Locating a crystal with a chosen formation energy among crystals of space group P4/mmm

Which of 9 crystals of space group P4/mmm has a formation energy of −0.74 eV/atom, within 0.10 eV/atom? We answer this by calculating one candidate at a time with PW91 in SIESTA 5.4.2.

For every candidate, the mean atomic mass is known beforehand. It is given in the following table.

```
candidate	mean atomic mass (u)
Sr2LaTaO6	59
InH2F	34
MnFeRh2	79
LaZnPt2	149
LiInO	46
Sr2ZrHfO6	54
BaAl2SnO6	41
AgAu	152
SnSb	120
```

Earlier results for crystals of space group P4/mmm show that those with a higher mean atomic mass mostly have a higher formation energy. This guides the choice of the next candidate. For LiInO, the first candidate, the formation energy is −1.23 eV/atom. Too low. The next candidate should have a higher mean atomic mass, so we take Sr2LaTaO6, whose mean atomic mass is 59 u. Result: −2.88 eV/atom. Against expectation, the value for Sr2LaTaO6 moved away from the target. We keep in mind that the mean atomic mass is only a rough guide and carry on. Since we are below the target, we move to a higher mean atomic mass. LaZnPt2, at 149 u, gives −0.70 eV/atom. This crystal is therefore the one we were looking for, and the search ends after three runs.